The task was to identify which of 11 crystals that contain cadmium has a volume per atom of 15.29 Å³ within 0.60 Å³. The volume per atom was computed successively for individual candidates with rev-vdW-DF2 in VASP 6.6.1. Below, each candidate is listed together with its known mean atomic mass.

| candidate | structure | mean atomic mass (u) |
|---|---|---|
| HgCdTe2 | P3m1 | 142 |
| CdCuSn2O4 | P4mm | 60 |
| CdSe | zinc blende | 96 |
| CdO | P4/nmm | 64 |
| CdCuGe2O4 | P4mm | 48 |
| CdCuPb2O4 | P4mm | 82 |
| Cd2Si2As3I3 | Cm | 89 |
| Al2CdSnO6 | P-3m1 | 38 |
| CdGe2SnO4 | P4mm | 55 |
| CdSnO2 | Pmn2_1 | 66 |
| K2CdCl2F2 | P4/mmm | 43 |

Among crystals that contain cadmium, a higher mean atomic mass has mostly been found together with a larger volume per atom in earlier results, and the selection of candidates was guided accordingly.

The search started with CdO, whose volume per atom comes out as 13.98 Å³. As the result falls short of the target, we turned to a crystal with a higher mean atomic mass, namely CdSnO2 (66 u), which yields 15.77 Å³. The result lies within the tolerance, and this crystal is therefore the one sought.